At which pressure does the volume per atom of V2AlC (P6_3/mmc) reach 11.264 Å³, within 0.040 Å³? Calculations with PET-MAD-S 1.6 in UPET are used to answer this question. Within this study, a crystal can be computed at 0, 3, 6, 9 and 12 GPa only.

A first calculation at 6 GPa yields 11.429 Å³. It is well established that pressure lowers the volume per atom. As the current result was too high, the setting 9 GPa was the sensible next choice, and it returned 11.243 Å³. This meets the target within the tolerance, and two runs were needed in all. An interpolation between the calculated points places the exact value of 11.264 Å³ near 8.66 GPa.